**A screen of crystals of space group C2/m by mean nearest-neighbour distance**

This part of the data set asks which of 9 crystals of space group C2/m has a mean nearest-neighbour distance of 1.5804 Å, within 0.0300 Å. The mean nearest-neighbour distance is calculated for one candidate at a time with MACE-MPA-0+D3(BJ) in MACE. The table below lists the mean atomic mass of each candidate, which was known before the search began.

```
candidate	mean atomic mass (u)
Sr2ZrHfO6	54.09
YCl3	48.81
LaYO3	55.16
K2LaAlTe4	94.31
Mg3Zn2Pb3S8	67.61
AlGaS3	38.58
YBr3	82.15
YI3	117.40
CuPH2O2	21.42
```

For crystals of space group C2/m, the mean atomic mass and the mean nearest-neighbour distance have mostly risen together in earlier results. Those with a higher mean atomic mass tend to have a larger mean nearest-neighbour distance, and this guides the choice.

LaYO3 is calculated first, with a result of 2.3062 Å. The last result is too high, so a crystal with a lower mean atomic mass is next: CuPH2O2, whose mean atomic mass is 21.42 u. It gives 1.5711 Å. The search stops here, since this crystal is the one that was looked for.